One candidate at a time, PET-OMat-S calculations in UPET 0.3.1 give the mean nearest-neighbour distance of 11 crystals of three elements, until one reaches 2.188 Å within 0.050 Å. Known values of the mean atomic mass for the candidates:

```
candidate          mean atomic mass (u)
TiNiGe (Pnma)                     59.73
Sr2LaIn (Heusler)                107.24
Al2RhIr (P3m1)                    87.27
Ti2BrN (P-6m2)                    47.41
CaSn2Pb (P4/mmm)                 121.17
Li3AuBr4 (I4/mmm)                 67.18
Ca4Bi2O (I4/mmm)                  84.90
Ti4TaC5 (R-3m)                    43.25
ZnAg2Au (Pmm2)                   119.52
Hf3TiN2 (Cc)                     101.89
Ge4Se5S3 (C2)                     65.13
```

Earlier results for crystals of three elements show that those with a higher mean atomic mass mostly have a larger mean nearest-neighbour distance, which guides the choice. The search begins with ZnAg2Au, at 2.848 Å. This is too high, so a crystal with a lower mean atomic mass is next: Ca4Bi2O, at 84.90 u. It gives 2.728 Å. Too high, so we move to a lower mean atomic mass: TiNiGe, with 59.73 u, gives 2.453 Å. Since the value exceeds the target, Ti4TaC5 follows, with a lower mean atomic mass (43.25 u) and a result of 2.178 Å. This lies within tolerance, so this crystal is the one sought.